Search over biaxial strain in the (0001) plane for a target density of PtSiSnC (P3m1)

The question addressed is at which biaxial strain in the (0001) plane the density of PtSiSnC (P3m1) reaches 9.002 g/cm³, within 0.020 g/cm³. This is answered by rev-vdW-DF2 calculations in VASP 6.6.1. The runs are limited to -0.75, 0, +0.75 and +1.5 %, and no other settings can be calculated.

A first run was made at 0 %, giving 9.037 g/cm³. With the value so far being too high, the search is moved towards +1.5 %, because stretching a crystal usually lowers its density. This run gives 8.848 g/cm³. As the target is enclosed by the runs at 0 % and +1.5 %, the setting +0.75 % between them was chosen. It gave 8.940 g/cm³. Between the neighbouring settings 0 % and +0.75 %, the results pass the target of 9.002 g/cm³, yet neither is within the tolerance. It is estimated by linear interpolation that the target is reached at about +0.27 %. The closest value obtained is 9.037 g/cm³, with 0 %.